We look for a density of 1.7 g/cm³, within 0.2 g/cm³, among 15 crystals that contain sulfur. Each candidate is calculated in turn with HSE06 in the unnamed code. The table below gives the known mean atomic mass of each candidate.

| candidate | structure | mean atomic mass (u) |
|---|---|---|
| MgS | rock salt | 28 |
| ZnS | zinc blende | 49 |
| SnS | zinc blende | 75 |
| CdS | zinc blende | 72 |
| K2S | antifluorite | 37 |
| MoS2 | P6_3/mmc | 53 |
| PbS | WC type | 120 |
| MgS | wurtzite | 28 |
| PbS | rock salt | 120 |
| Sn2TeS | P4/mmm | 99 |
| Na2S | antifluorite | 26 |
| WS2 | R3m | 83 |
| PbS | NiAs type | 120 |
| SiS2 | I-42d | 31 |
| GeS2 | P4_2/nmc | 46 |

In previous results for crystals that contain sulfur, the density is mostly higher when the mean atomic mass is higher. That trend guides which candidate to try.

For PbS (NiAs type), the first candidate, the result is 7.4 g/cm³. The result is too high. We move to a crystal with a lower mean atomic mass, MgS (rock salt) (28 u), which gives 2.7 g/cm³. Too high, so a lower mean atomic mass is wanted next. Na2S, with 26 u, gives 1.9 g/cm³. Na2S meets the target with 1.9 g/cm³, after three runs.